# Finding the thickness of a hydrogen-capped film with (111) faces that gives Ge (diamond) a chosen ionisation energy

At which thickness of a hydrogen-capped film with (111) faces does the ionisation energy of Ge (diamond) reach 4.395 eV, to within 0.007 eV? Calculations with PBEsol in GPAW answer this. Calculations are limited to 9.9, 13.1, 16.4 and 19.7 Å.

The first run, at 16.4 Å, gives 4.354 eV. The value is below the target. With only one run the direction is unclear, so 9.9 Å is tried next, giving 4.472 eV. The target lies between the results at 9.9 Å and 16.4 Å, so the next run is at 13.1 Å. It gives 4.398 eV. That meets the target of 4.395 eV within the tolerance, so no further runs are needed.